This search targets a minimum direct gap of 2.16 eV (within 0.03 eV) for W2SeS3 (single layer), varying the biaxial strain in its plane. All runs use GFN1-xTB in tblite. Runs can be performed at 0, +1, +2 and +4 %, but not at any intermediate setting.

We start at +4 %, which gives 1.56 eV.
The first run used an end setting of the range and gave a value that is too low, so only settings on one side remain. We therefore continue with +1 %, which gives 1.98 eV.
Drawing a straight line through the latest two points puts the target near −0.3 %. At 0 %, the closest setting, the result is 2.14 eV.
That result meets the target of 2.16 eV within the tolerance, and we stop after three runs.